## Screening of platinum-doped crystals for a prescribed change in volume per atom

Target: change in volume per atom of 1.92 %, tolerance 0.10 %. Candidates: 13 platinum-doped crystals. Method: PBEsol. Program: VASP. Calculations are made one candidate at a time.

Table: distance to the site's neighbours of each candidate, taken from earlier calculations.

```
candidate,crystal structure,defect,mean distance to neighbours (Å)
Co3IrSi4,R3,"Pt-doped, cell of 32 atoms",2.6075
CuBi2,I4/mcm,"Pt-doped, cell of 24 atoms",2.9621
CuAuSb2,P-3m1,"Pt-doped, cell of 36 atoms",2.7587
Zr2CuAgSi4,P-4m2,"Pt-doped, cell of 32 atoms",2.5455
Mn2Co21B6,Fm-3m,"Pt-doped, cell of 29 atoms",2.5114
CdTe,zinc blende,"Pt-doped, cell of 32 atoms",2.5984
Ba6Ni5O15,R32,"Pt-doped, cell of 26 atoms",2.0118
Ir,fcc,"Pt-doped, cell of 27 atoms",2.7326
LiRh2As,Heusler,"Pt-doped, cell of 32 atoms",2.5694
Al4Ni3Cu,P4/mmm,"Pt-doped, cell of 32 atoms",2.5848
MgNi,CsCl type,"Pt-doped, cell of 32 atoms",2.6485
Fe2Ni,CdI2 type,"Pt-doped, cell of 27 atoms",2.4973
InAg3,Cmmm,"Pt-doped, +0.5% biaxial strain in the (110) plane, cell of 32 atoms",2.9032
```

For platinum-doped crystals, earlier results indicate that distance to the site's neighbours and change in volume per atom mostly move in opposite directions: a larger distance to the site's neighbours goes with a smaller change in volume per atom. This relation is used to select candidates. Run 1, Pt-doped LiRh2As: 0.81 %. Since the value falls short of the target, the search moves to a smaller distance to the site's neighbours. Pt-doped Fe2Ni, at 2.4973 Å, gives 2.00 %. The result agrees with the target of 1.92 % within the tolerance. This crystal is therefore the one sought, found after two runs.